Among 13 films that contain magnesium, one is sought with an ionisation energy of 5.945 eV, within 0.100 eV. Since each ionisation energy must be calculated with HSE06 in VASP, the candidates are taken one by one. Before the present calculations, all structures were relaxed with PBE. The following table gives the band gap of the candidates, as obtained in earlier calculations.

| candidate | crystal structure | film | band gap (eV) |
|---|---|---|---|
| MgCd2Te3(11-20) | P3m1 | 4.6 Å | 2.976 |
| MgHg2Te2Se(100) | I-4m2 | 9.2 Å | 1.551 |
| Mg5Se2S3(11-20) | R3m | 8.2 Å | 3.975 |
| MgMnS2(010) | Cm | 5.5 Å | 2.244 |
| CaMg2BiAs(11-20) | – | 10 Å, As at the surface | 1.132 |
| MgTi2O5(010) | Cmcm | 9.8 Å | 4.189 |
| MgSnAs2(110) | I-42d | 8.7 Å | 1.478 |
| LiMgH3(11-20) | R3c | 7.4 Å | 3.961 |
| SrMgTeSe(11-20) | R3m | 4.3 Å | 2.857 |
| MgSnPb4S6(110) | P2/m | 7.2 Å | 2.006 |
| MgAl2N2(11-20) | R-3m | 9.1 Å | 1.487 |
| Mg2ZnCdO4(11-20) | R3m | 4.7 Å | 2.430 |
| Mg3ZnO4(110) | P4/mmm | 8.5 Å | 3.909 |

Among films that contain magnesium, a larger band gap has mostly been found together with a higher ionisation energy in earlier results. The search makes use of this. The calculation for MgMnS2(010), the first candidate, yields 5.450 eV. The value is below the target, which points to a larger band gap. Accordingly, SrMgTeSe(11-20) (band gap 2.857 eV) is calculated and gives 5.277 eV. The calculation for SrMgTeSe(11-20) does not follow the rule of thumb, since it moved away from the target. The band gap alone is therefore not decisive, and the search continues. Since the value lies below the target, Mg3ZnO4(110) follows, with its larger band gap of 3.909 eV. It yields 6.000 eV. This crystal is therefore the one that was sought, and the search ends here.